The question is which biaxial strain in the (11-20) plane gives ScGaN2 (P3m1) a maximum zone-centre phonon frequency without LO shift of 606.92 cm⁻¹, to within 2.00 cm⁻¹, and it is answered by PBEsol calculations in VASP. Calculations are available only at 0, +1.5, +3 and +4.5 %, so the answer has to be chosen from among these settings.

The first run, at +3 %, gives 596.06 cm⁻¹. This is too low, and with a single run it is not clear which way to go, so a second run is made at +1.5 %. It gives 608.30 cm⁻¹. This meets the target of 606.92 cm⁻¹ within the tolerance, which ends the search.